Of 15 crystals of space group Pm that contain sulfur, we looked for one with a minimum direct gap of 1.5 eV to within 0.1 eV, calculating the minimum direct gap with PBE in GPAW for one candidate at a time.

From earlier calculations, the candidates had the following values of volume per atom:

| candidate | volume per atom (Å³) |
|---|---|
| Mg2Zn2SeS3 | 22.47 |
| Ga4Te2SeS | 29.44 |
| Zn2Cd2SeS3 | 23.77 |
| Cd2Pb2Se3S | 25.86 |
| MgZn2CdS4 | 22.26 |
| Zn8Te3Se2S3 | 24.22 |
| Hg2Pb2Se3S | 30.12 |
| TaSbS5 | 36.53 |
| MgZn3TeSe2S | 24.94 |
| Al4Te2SeS | 29.19 |
| Cd3HgSe2S2 | 27.98 |
| Cd3HgS4 | 26.18 |
| Ga2In2SeS3 | 24.86 |
| Ga2Tl2SeS3 | 25.28 |
| MgZn3Se2S2 | 22.57 |

Among crystals of space group Pm that contain sulfur, earlier results had shown that the minimum direct gap was mostly smaller where the volume per atom was larger. We used this to pick candidates.

We started with Zn2Cd2SeS3, which gave 0.9 eV. Too low: the next choice was MgZn2CdS4, whose volume per atom was smaller at 22.26 Å³. The result was 1.9 eV. The linear estimate pointed to a volume per atom of about 22.86 Å³. Among the remaining candidates, MgZn3Se2S2 was nearest with 22.57 Å³, and it gave 1.6 eV. That matched the target of 1.5 eV, so the search stopped after three runs.